The question is at which biaxial strain in the (100) plane the volume per atom of SbAs7 (Pm) comes to 22.12 Å³, within 0.02 Å³. It was answered by calculations with PBE+D3(BJ) using the unnamed code. Runs are restricted to the settings 0, +0.5, +1 and +1.5 %.

At 0 %, the first calculation yielded 21.99 Å³. The result up to this point was too low. This, together with the fact that stretching a crystal usually gives it more volume, led to +1 % being calculated next, and 22.24 Å³ was obtained. A linear estimate from the last two runs places the target near +0.52 %. The run was made at +0.5 %, the closest setting available, and gave 22.12 Å³. The target of 22.12 Å³ was thus met within the tolerance, and no further runs were made.